### Hunting for a particular maximum gap near the Fermi level among point defects in crystals that contain zinc

The task is to find, among 13 point defects in crystals that contain zinc, one with a maximum gap near the Fermi level of 1.05 eV, give or take 0.07 eV. Candidates are calculated one by one with PBEsol in VASP.

The distance to the site's neighbours of every candidate is known from earlier calculations and is listed here.

```
candidate,crystal structure,defect,mean distance to neighbours (Å)
ZnO,wurtzite,"Na-doped, cell of 36 atoms",2.193
MgZn2O3,Cmc2_1,5.56% N,1.989
Zn2SeS,P3m1,"Cl-doped, cell of 32 atoms",2.548
TiZnO3,R3c,12.5% Al,1.931
ZnCd3Se4,P-43m,"Ag-doped, cell of 32 atoms",2.579
ZnGeO3,R-3,"Cd-doped, cell of 40 atoms",2.140
ZnAl2O4,spinel,"Sb-doped, cell of 28 atoms",2.151
ZnCd2Te3,P3m1,"Li-doped, cell of 24 atoms",2.714
Zn4SiSnO8,I-4,"In-doped, cell of 28 atoms",2.127
Zn3P2,Ia-3,"S-doped, cell of 40 atoms",2.537
ZnSiAs2,I-42d,"Al-doped, cell of 32 atoms",2.438
ScZnInO4,R3m,"F-doped, cell of 28 atoms",2.250
Zn2TeSe,P3m1,"Cd-doped, cell of 36 atoms",2.687
```

For point defects in crystals that contain zinc, past results indicate that the distance to the site's neighbours and the maximum gap near the Fermi level tend to move in opposite directions. A larger distance to the site's neighbours therefore points to a smaller maximum gap near the Fermi level, which informs the next choice. For Cd-doped Zn2TeSe, the first crystal calculated, the maximum gap near the Fermi level is 0.50 eV. That is too low, so the next candidate should have a smaller distance to the site's neighbours: S-doped Zn3P2, with 2.537 Å. It gives 0.33 eV. The result for S-doped Zn3P2 moved away from the target, against the rule of thumb, so the distance to the site's neighbours is not all that counts. The search goes on. Since the value is below the target, a crystal with a smaller distance to the site's neighbours comes next. F-doped ScZnInO4, whose distance to the site's neighbours is 2.250 Å, yields 1.69 eV. A linear estimate from the two latest results places the target at about 2.385 Å in distance to the site's neighbours. Al-doped ZnSiAs2, at 2.438 Å, is the closest remaining candidate, giving 1.08 eV. This is the crystal being sought, so the search ends here.